Finding the strain along [100] under uniaxial stress that gives Ga4As3P (Amm2) a chosen band gap

Using Quantum ESPRESSO with PBE, runs at several values of the strain along [100] under uniaxial stress are made until the band gap of Ga4As3P (Amm2) is within 0.010 eV of 0.435 eV. Runs are available only at the following settings: 0, +1.2, +2.4 and +3.6 %.

The search starts at +1.2 %, which gives 0.370 eV. That is too low. One run does not show which way to go, so a second run follows at +3.6 %. It gives 0.228 eV.

A linear estimate based on the last two runs suggests +0.1 %. Since 0 % is the nearest setting available, that is where the next run goes. It gives 0.441 eV. That is within the tolerance, so the search ends here.